To find where the minimum direct gap of GaInSeS (R3m) equals 0.868 eV within 0.080 eV, we vary the number of layers and calculate each setting with PBE+D3 in CP2K 2026.2. All crystal structures are relaxed beforehand with PBE+D3(BJ). We compute this quantity only at 1, 2, 3 and 4 layers.

The search begins at 4 layers, which yields 0.434 eV. Because the first run sits at an extreme setting and its value falls short of the target, every remaining candidate lies on one side. The next run uses 3 layers and yields 0.816 eV. The result meets the tolerance, and no further runs are needed.